Which pressure gives VGaGeC (P3m1) a density of 5.58 g/cm³, within 0.02 g/cm³, is the question here, and calculations with PBEsol in GPAW settle it. Only the settings 0, 1.5, 3 and 4.5 GPa enter the calculations, so the answer must come from among them.

A first run at 0 GPa returns 5.49 g/cm³.

The current result is too low, and pressure raises the density. The next run therefore uses 3 GPa and yields 5.75 g/cm³.

Drawing a straight line through the two latest results puts the target near 1.0 GPa. At 1.5 GPa, the closest setting on offer, the result is 5.58 g/cm³.

The value now falls within the tolerance, which ends the search after three runs.

All of these runs appear in the following table, in the order in which they were carried out.

| pressure (GPa) | density (g/cm³) |
|---|---|
| 0 | 5.49 |
| 3 | 5.75 |
| 1.5 | 5.58 |